Here the target is a minimum direct gap of 1.98 eV, within 0.20 eV. There are 9 crystals that contain silicon to choose from. We work through them one at a time with PBE0@PBE in GPAW. The structures were relaxed beforehand with PBEsol. The known values of mean atomic mass for the candidates are as follows.

| candidate | mean atomic mass (u) |
|---|---|
| SiC5N8 (I-4) | 14.30 |
| HfSi2SnO8 (P3m1) | 40.11 |
| SnSiO4 (Cmmm) | 35.13 |
| Si7Sn (P-4m2) | 39.41 |
| ZrSi2GeO8 (I-4m2) | 29.00 |
| K2Si2O5 (I4_1/a) | 23.82 |
| SiGeSn2O8 (Cmm2) | 38.84 |
| SiGe (P3m1) | 50.36 |
| MgZnSi2N4 (P2_1) | 25.24 |

Among crystals that contain silicon, a higher mean atomic mass mostly goes with a smaller minimum direct gap. We use this to choose the next candidate. Start with SiC5N8. The calculated minimum direct gap is 5.55 eV. A higher mean atomic mass should bring the value down. So we try SnSiO4, at 35.13 u. The result is 4.76 eV. Too high. The next candidate should have a higher mean atomic mass. We take SiGe (50.36 u), which gives 1.88 eV. That is the crystal we wanted. It took three runs.